**The thickness of a film with (001) faces at which CO2 (P4_12_12) reaches a given minimum direct gap**

Let us ask at what thickness of a film with (001) faces the minimum direct gap of CO2 (P4_12_12) equals 5.3 eV, allowing a tolerance of 0.1 eV. The answer comes from calculations with PBE, made in Quantum ESPRESSO. We are restricted to the settings 4.2, 7.1, 9.9 and 12.7 Å, since these are the only ones for which calculations can be run.

We begin at 7.1 Å and obtain 5.6 eV.

The value is too high. Since one run alone does not show which way to go, we make a second at 4.2 Å, which gives 5.3 eV.

This is close enough to the target, and no further run is needed.